We ask at which biaxial strain in the (001) plane the mean nearest-neighbour distance of RbAu (CsCl type) reaches 3.6583 Å within 0.0020 Å, and answer this with PBE calculations in VASP. We compute this quantity only at 0, +0.75, +1.5 and +2.25 %.

At +2.25 %, the calculation yields 3.6713 Å. So far the value is too high. The known trend that stretching a crystal usually moves its atoms apart points toward +1.5 %, and the run there produces 3.6583 Å. This result lies within the tolerance, and the search ends.